### Finding the pressure that gives CuAg2Sn (P3m1) a prescribed density

At what pressure does the density of CuAg2Sn (P3m1) come to 9.28 g/cm³? A result within 0.03 g/cm³ is accepted, and each run is made with SevenNet-0 in SevenNet. Calculations can be carried out at the following settings only: 0, 2.5, 5 and 7.5 GPa.

First, the calculation is carried out at 0 GPa. The result is 8.83 g/cm³. The next setting is fixed by the observation that pressure raises the density. As the present value is too low, the run is made at 5 GPa. It gives 9.30 g/cm³. This is within the tolerance, and the search is ended.